Among 10 single layers, we are looking for an ionisation energy of 5.579 eV, within 0.100 eV, calculating one candidate after another with HSE06 in the unnamed code. All geometries come from an earlier relaxation with r2SCAN+rVV10.

The table below collects the band gap of each candidate, taken from earlier calculations.

```
candidate  band gap (eV)
ScInTe3            1.266
Ag2WSe4            1.871
PdN2O6             3.653
PbO                3.343
CoMoTeO6           3.388
WMoTe4             1.490
Sn3Se3S            0.789
ZnMoO4             4.508
MnSb2F12           4.615
SnTe               1.103
```

Previous calculations on single layers show a pattern: where the band gap is larger, the ionisation energy is mostly higher as well. This steers our choice.

The search opens with MnSb2F12. Its ionisation energy is 9.917 eV. The result is above the target, so the next pick has a smaller band gap. That is WMoTe4, with 1.490 eV, and it gives 5.105 eV. A straight line through the last two results puts the target at a band gap of about 1.798 eV. Of the candidates left, Ag2WSe4 comes closest, with 1.871 eV, and it gives 5.586 eV. That does it. Ag2WSe4 gives 5.586 eV, which meets the target of 5.579 eV, after three runs in total.